Which of 10 crystals of space group P-6m2 has an elastic constant C11 of 97.89 GPa, within 10.00 GPa? To answer this, the elastic constant C11 was calculated one candidate at a time using PET-OMat-S in UPET.

Earlier calculations provide the volume per atom of all the candidates, and these values are collected in the following table.

```
candidate	volume per atom (Å³)
NiCu2Sn	16.085
Ga2Ag3Au3	17.620
Mn3Pd	12.284
Cr3In2Fe3	14.005
Na6SiS	25.665
Ta2Nb3P5	16.104
Ti2BrN	13.698
Cr2WN3	9.019
Cu2AuSn	18.123
Sc2InBi3	30.100
```

For crystals of space group P-6m2, earlier results indicate that a larger volume per atom usually goes together with a lower elastic constant C11. This helped in deciding which candidate to try.

The search begins with Sc2InBi3, for which the calculation gives 48.79 GPa. Because the last result is too low, Na6SiS was taken next, as its volume per atom of 25.665 Å³ is smaller, and the calculation gives 26.62 GPa. Contrary to the rule of thumb, the result for Na6SiS went away from the target, showing that the volume per atom is not all that counts, and so the search carries on. Since the result is too low, I chose a crystal with a smaller volume per atom next, namely Cu2AuSn (18.123 Å³), and it gives 99.11 GPa. That is within the tolerance, which identifies this crystal as the one being searched for.